For TaB2 (P6/mmm), the pressure is to be found at which the longitudinal speed of sound equals 7.25 km/s within 0.01 km/s. Runs are made with PBEsol in VASP 6.6.1. Runs are limited to the following settings: 0, 3, 6 and 9 GPa.

At 3 GPa, a value of 7.09 km/s is obtained.
Too low a value is obtained, and with one run alone the direction cannot be judged. A second run at 6 GPa gives 7.17 km/s.
A straight line through the last two runs reaches the target at about 9.0 GPa. The nearest available setting, 9 GPa, gives 7.25 km/s.
With this result inside the tolerance, the search is complete after three runs.